Which pressure gives NiRuGe2 (P2_1) a lattice parameter a of 4.6707 Å? The tolerance is 0.0040 Å. Runs with PBE in the unnamed code settle this. The permitted settings are 0, 4, 8 and 12 GPa. Runs at other settings are not possible.

The first run, at 8 GPa, gives 4.6971 Å. The value so far is too high. It is known that pressure usually shortens the lattice parameters. The next setting is chosen on the side this points to. That setting is 12 GPa. It gives 4.6704 Å. This value counts as a match for the target of 4.6707 Å. The search ends here.